# Finding the biaxial strain in the (100) plane that gives Pb4TeSe3 (C2/m) its desired volume per atom

The aim here is to find the biaxial strain in the (100) plane at which Pb4TeSe3 (C2/m) attains a volume per atom of 31.17 Å³, to within 0.03 Å³. The answer comes from calculations with PET-MAD-S 1.6, run in UPET. Calculations are available only at the following settings: -0.75, 0, +0.75 and +1.5 %.

The first run, at 0 %, gives 30.98 Å³.

It is well established that stretching a crystal usually gives it more volume. As the current result was too low, the setting +0.75 % was the sensible next choice, and it returned 31.16 Å³.

That is close enough to the target of 31.17 Å³, so the search stops after two runs.